# Finding the pressure that gives a target volume per atom for CsCu2Br3 (Cmcm)

The aim is the pressure at which CsCu2Br3 (Cmcm) has a volume per atom of 24.6 Å³ (tolerance 0.2 Å³). Runs were done with PET-OMAD-S in UPET 0.3.1. Only 0, 1, 2 and 3 GPa can be run, and nothing in between.

I began at 1 GPa and got 26.3 Å³. The last value is too high, and pressure lowers the volume per atom. The next setting is therefore 3 GPa, with a result of 24.5 Å³. That is close enough to 24.6 Å³ to be within the tolerance, so no further runs are needed.